# Which of the crystals that contain titanium had the formation energy we wanted

We had 14 crystals that contain titanium and wanted one with a formation energy of -0.42 eV/atom, give or take 0.05 eV/atom. Each candidate took its own PET-OMat-S calculation in UPET, one after the other.

The table below gave the mean nearest-neighbour distance for every candidate, taken from earlier calculations.

| candidate | structure | mean nearest-neighbour distance (Å) |
|---|---|---|
| TiVHg | I4mm | 2.782 |
| TiTaCu | P4/nmm | 2.705 |
| TiTa5C6 | P-3m1 | 2.225 |
| TiAl2Co2 | I4/mmm | 2.535 |
| TiZnN2 | P3m1 | 2.000 |
| Ti2TaC2N | P-3m1 | 2.168 |
| TiMoC | P3m1 | 2.116 |
| HfTiS4 | Pc | 2.450 |
| HfTi6N7 | I4/mmm | 2.106 |
| TiNiSn | half-Heusler | 2.574 |
| Ti4Nb4C5 | Cm | 2.141 |
| Ti3NiSi8 | Cmmm | 2.512 |
| Ti4Cr2CN | P-3m1 | 2.258 |
| Ti3WSi4 | Pmm2 | 2.620 |

Earlier work on crystals that contain titanium had shown that a larger mean nearest-neighbour distance mostly meant a higher formation energy, so we chose accordingly.

Our first calculation was for TiTa5C6 and gave a formation energy of -0.70 eV/atom. The value was too low. Next came HfTiS4, a crystal with a larger mean nearest-neighbour distance (2.450 Å), and it gave -1.25 eV/atom. HfTiS4 broke the rule of thumb and moved away from the target, so more than mean nearest-neighbour distance was at play. The search went on. To bring the value up, the next pick had a larger mean nearest-neighbour distance. It was TiVHg, whose mean nearest-neighbour distance was 2.782 Å, and the result was 0.15 eV/atom. We drew a straight line through the last two points, which hit the target at a mean nearest-neighbour distance of about 2.647 Å. The closest remaining candidate was Ti3WSi4 (2.620 Å), and it came out at -0.39 eV/atom. So this was the crystal we had been looking for.